For Si3Sn (R3m), we search for the strain along [0001] under uniaxial stress that brings the uniaxial stress to -1.89 GPa, accepting any result within 0.40 GPa. All runs use PBEsol in the unnamed code. Runs are available at -3, -1.5, +1.5 and +3 % and at no other settings.

A first calculation at +3 % returns 4.01 GPa. The value obtained so far is too high. Since more stretching needs more tensile stress, the next run uses -1.5 %, which gives -2.16 GPa. This is within the tolerance, so the search is complete. An interpolation between the runs suggests that the value would be exactly -1.89 GPa at about -1.30 %.